The aim is to find the biaxial strain in the (0001) plane at which the mean nearest-neighbour distance of AlGaInP3 (P3m1) reaches 2.4315 Å, within 0.0020 Å. Calculations with GFN1-xTB in tblite 0.8.0 are used to answer this. Only the settings -2, -1, 0, +1 and +2 % were available for the runs.

We start at 0 %, where the calculation yields 2.4357 Å.

At this point the result is too high. It is known that stretching a crystal usually moves its atoms apart. This points the search toward −2 %, where the value is 2.4204 Å.

According to a straight line through the previous two runs, the target lies at about −0.5 %. At −1 %, the setting closest to this, the calculation gives 2.4280 Å.

Both neighbouring settings, −1 % and 0 %, miss the tolerance, although the target of 2.4315 Å lies between their results. The search therefore reports −1 % as the closest, with 2.4280 Å. Interpolating linearly between the two results gives an estimate of about −0.5 %.